## Locating a target electron affinity within single layers

The search concerns which of 12 single layers has an electron affinity of 2.97 eV to within 0.09 eV. Candidates are evaluated one by one using r2SCAN in GPAW. Below, the candidates are given with the band gap known from earlier calculations.

| candidate | band gap (eV) |
|---|---|
| MnBi2Se4 | 1.0 |
| ZrSe2 | 0.9 |
| InF | 2.1 |
| SnBi2Te4 | 1.0 |
| Pt2SnTe6 | 0.5 |
| Hf2TiSe6 | 0.4 |
| W2MoS6 | 1.7 |
| ZrHf3SeS7 | 1.4 |
| HfGeO3 | 3.1 |
| PbS | 2.1 |
| In2Sb4Te3Se6 | 0.4 |
| Zr3Te2Se3S | 0.3 |

For single layers, it is known from earlier results that the electron affinity is mostly smaller where the band gap is larger. This relation is applied when candidates are chosen.

A value of 4.54 eV is obtained for MnBi2Se4, the first candidate. As the result is too high, InF is calculated next, its band gap of 2.1 eV being larger. It yields 2.98 eV. With this value, the target of 2.97 eV is reached, and this crystal was taken as the answer after two runs.